**Tuning the volume per atom of CdTe (zinc blende) by strain along [111] under uniaxial stress**

This study addressed the strain along [111] under uniaxial stress required for a volume per atom of 34.96 Å³ in CdTe (zinc blende), within 0.02 Å³. The volume per atom was calculated with revTPSS using VASP 6.6.1. Only the settings -3, -2, -1 and 0 % were available for the calculations.

The starting point was 0 %, with a result of 35.26 Å³. The next step followed from the fact that stretching a crystal usually gives it more volume. Given that the value so far was too high, -1 % was evaluated and produced 35.12 Å³. A straight line through the last two runs reached the target at about -2.1 %. The nearest available setting, -2 %, gave 34.97 Å³. At -2 %, the 34.97 Å³ obtained met the target. The search required three runs.